Search among crystals that contain germanium for a wanted band gap

The search covers 8 crystals that contain germanium. Sought: a band gap of 0.610 eV within 0.030 eV, calculated with revPBE in Elk 10.4.9, one candidate per run. The crystal structures were relaxed beforehand with PBE.

Each candidate's mean atomic mass is already available:

| candidate | structure | mean atomic mass (u) |
|---|---|---|
| SiGeO4 | Cmmm | 27.45 |
| SiGe | Cm | 50.36 |
| SiGe | wurtzite | 50.36 |
| SiGe | zinc blende | 50.36 |
| Ge2TeS | P4/mmm | 76.23 |
| GeSnO4 | Cmmm | 42.56 |
| SiGe | NiAs type | 50.36 |
| GeSn | I-4m2 | 95.67 |

Among crystals that contain germanium, those with a higher mean atomic mass have mostly had a smaller band gap in earlier results. The choice follows this trend. First run on GeSnO4: 0.694 eV. Since the value is above the target, SiGe (Cm) follows, with its higher mean atomic mass of 50.36 u. It gives 0.589 eV. That matches the target within tolerance. The search ends with this crystal.